The aim is to find the pressure at which the effective electron mass of CaCl2 (rutile) reaches 0.81 mₑ, to within 0.01 mₑ. This is answered with PBEsol calculations in GPAW. Prior to these calculations, all structures had been relaxed using r2SCAN. The set of permitted settings is limited to 0, 1.5, 3 and 6 GPa, and any run must use one of these.

A first calculation at 0 GPa returns 0.92 mₑ. Next is 1.5 GPa, which gives 0.88 mₑ. It was chosen because the first run, at an extreme of the range, gave a value above the target, so only one side of the range was left to search. On a linear estimate from the two most recent runs, the target lies near 4.1 GPa. A run at 3 GPa, the nearest available setting, gives 0.85 mₑ. The last two points, joined by a straight line, meet the target at around 5.0 GPa. Taking the nearest available setting, 6 GPa, the result is 0.81 mₑ. This falls within tolerance, so the search is complete after four runs.